The question for this part of the work was which of 15 crystals that contain antimony reaches a maximum zone-centre phonon frequency without LO shift of 360 cm⁻¹, within 20 cm⁻¹. We answered it with PBE calculations in CP2K 2026.2, one candidate after another.

For each candidate we already had the mean atomic mass, as shown in the following table.

```
candidate	structure	mean atomic mass (u)
Ru3Sb	Pmmn	106.2
Nb3Sb	Pm-3n	100.1
ScNiSb	half-Heusler	75.1
Al4Sb2AsP	Pmm2	57.2
Al3GaSb4	Amm2	79.7
Al4SbP3	Amm2	40.3
Al2InSbP2	P3m1	58.7
GaInSbP	Pmm2	84.3
AlInSbP	Pmm2	73.6
B3BiSbAs	P3m1	73.0
GaInSbAs	Pmm2	95.3
GaInSbN	Pmm2	80.1
CuPtSb	half-Heusler	126.8
InBSbP	P3m1	69.6
Li6BiSb	R-3m	46.5
```

Among crystals that contain antimony, a higher mean atomic mass has generally gone together with a lower maximum zone-centre phonon frequency without LO shift in earlier results, so the search was steered accordingly. Our starting point was B3BiSbAs, for which the calculation gave 642 cm⁻¹. That was higher than wanted, so the search continued with CuPtSb, which has a higher mean atomic mass at 126.8 u. Its result was 168 cm⁻¹. From a linear estimate based on the last two results we expected the target near a mean atomic mass of 105.0 u, so we took Ru3Sb, the closest remaining candidate at 106.2 u, and obtained 226 cm⁻¹. This is too low, so we turned next to a crystal with a lower mean atomic mass, namely GaInSbP, whose mean atomic mass is 84.3 u. It gave 296 cm⁻¹. That was lower than wanted, so the search continued with AlInSbP, which has a lower mean atomic mass at 73.6 u. Its result was 349 cm⁻¹. The search therefore stopped with this crystal as the one being looked for.